Among 10 crystals of space group C2/m, one with a band gap of 2.784 eV, within 0.200 eV, was sought. Candidates were calculated one after another with HSE06, using the unnamed plane-wave code. The crystal structures had been relaxed with PBE before these calculations.

For all candidates, the mean atomic mass was known beforehand:

| candidate | mean atomic mass (u) |
|---|---|
| MgNiPd2O4 | 45.0 |
| LiCrO2 | 22.7 |
| Sc3Ga2N5 | 34.4 |
| MnAl2FeF10 | 25.3 |
| Sc3Al2N5 | 25.9 |
| Sr2SiN2Cl2 | 43.2 |
| Sc3AlN4 | 27.2 |
| Ba2SiN2Cl2 | 57.4 |
| Nb3Mo2N5 | 54.1 |
| Cd3HgO4 | 75.2 |

The search was guided by a trend seen earlier for crystals of space group C2/m: where the mean atomic mass was higher, the band gap was mostly smaller.

LiCrO2 was calculated first. Its band gap was 4.733 eV.

To bring the value down, Sr2SiN2Cl2 was calculated next, its mean atomic mass being 43.2 u and thus higher. The result was 3.859 eV.

Too high. The search moved to a higher mean atomic mass and chose Nb3Mo2N5, at 54.1 u, which gave 0.000 eV.

A straight line through the last two results put the target at a mean atomic mass of about 46.2 u. Of the remaining candidates, MgNiPd2O4 came nearest, at 45.0 u, and it gave 0.000 eV.

After four runs, the search ended without a match. The results so far and the rule that guided the search placed the mean atomic mass of the wanted crystal between 43.2 u and 45.0 u, but none of the untried candidates fell in that range. The closest result was that of Sr2SiN2Cl2, at 3.859 eV.